As (R-3m): finding the share of As replaced by P that gives the wanted lattice parameter a

We calculate the lattice parameter a of As (R-3m) with rev-vdW-DF2 in VASP 6.6.1 at several values of the share of As replaced by P, and stop when it reaches 3.4840 Å within 0.0200 Å. At present the workflow accepts just the settings 0, 25, 50, 75 and 100 %.

At 50 %, the first calculation yields 3.6687 Å. Too high so far. To learn which way to go, we add a run at 25 %, which gives 3.7426 Å. That step moves away from the target. We therefore try 75 %, on the other side, and get 3.5786 Å. We keep the direction and extend the step to 100 %. The result is 3.4809 Å. This falls within the tolerance, which completes the search in four runs.

The next table summarizes all runs described above, in the order in which we carried them out.

| share replaced (%) | a (Å) |
|---|---|
| 50 | 3.6687 |
| 25 | 3.7426 |
| 75 | 3.5786 |
| 100 | 3.4809 |